Exercise: at which biaxial strain in the (110) plane does the mean nearest-neighbour distance of GeSn (zinc blende) reach 2.681 Å, within 0.001 Å? We answer this with PET-OMat-S calculations in UPET. Consider only -1.5, -1, -0.5 and 0 %, since runs at any other setting are not possible here.

We begin at 0 % and obtain 2.691 Å. With the value too high, the next setting is chosen on the side indicated by the fact that stretching a crystal usually moves its atoms apart. This is -1 %, and the result is 2.672 Å. A straight line through the last two runs reaches the target at about -0.53 %. The nearest available setting is -0.5 %, which gives 2.681 Å. The tolerance is satisfied, and the search is complete.